# Finding the share of Mo replaced by V at which Mo (bcc) reaches a target lattice parameter a

The task is to bring the lattice parameter a of Mo (bcc) to 3.061 Å, within 0.008 Å, by changing the share of Mo replaced by V. Each run is an r2SCAN calculation in VASP 6.6.1. The available settings are 0, 25, 50, 75 and 100 %. Runs at any other setting are not possible.

At 100 %, the first run gives 2.986 Å. We started at an extreme setting. The value there is too low. This leaves settings on one side only. Next comes 75 %, with a result of 3.025 Å. By a straight line through the last two runs, the target lies near 52 %. The nearest setting is 50 %. It yields 3.061 Å. The result lies within the tolerance of the target value. We stop.